# Search for a target minimum direct gap among crystals of space group C2/m that contain sulfur

Among 8 crystals of space group C2/m that contain sulfur, we searched for one with a minimum direct gap of 1.11 eV to within 0.09 eV. Each candidate was calculated in turn with PBE as implemented in Quantum ESPRESSO 7.5.

The table below lists the formation energy of each candidate, taken from earlier calculations.

```
candidate,formation energy (eV/atom)
Pb5SeS4,-0.56
Pb6Se5S,-0.57
RbKLa2S4,-1.92
Ba2YCu5S6,-1.12
Pb4TeS3,-0.49
Pb2SO5,-1.39
Pb5TeS4,-0.51
Pb3SeS2,-0.55
```

For crystals of space group C2/m that contain sulfur, earlier results indicate that the minimum direct gap is mostly smaller where the formation energy is higher. The choice of candidates follows this trend. Pb5TeS4 was calculated first and gave a minimum direct gap of 0.59 eV. To raise the result, the next candidate needed a lower formation energy. Pb6Se5S, with −0.57 eV/atom, gave 0.45 eV. For Pb6Se5S, the result went in the wrong direction. The formation energy alone therefore does not settle the outcome. Since the value was below the target, we chose a crystal with a lower formation energy. The choice was Ba2YCu5S6, at −1.12 eV/atom, which gave 1.11 eV. It is therefore the crystal that was looked for. The search required three runs.